To determine at which thickness of a film with (001) faces the density of states near the Fermi level of WMo (Imma) comes to 0.67 states/eV per atom (within 0.01 states/eV per atom), we performed a series of PBEsol calculations with VASP. Runs can be carried out only at 4.4, 8.9, 13.3 and 17.8 Å, with no intermediate settings.

At 4.4 Å, the initial run returns 0.86 states/eV per atom. With the first run placed at one end of the range of settings and its result too high, all remaining candidates lie on a single side. Among them, 13.3 Å comes next, and it gives 0.67 states/eV per atom. With this result inside the tolerance, the search stops, having taken two runs in total.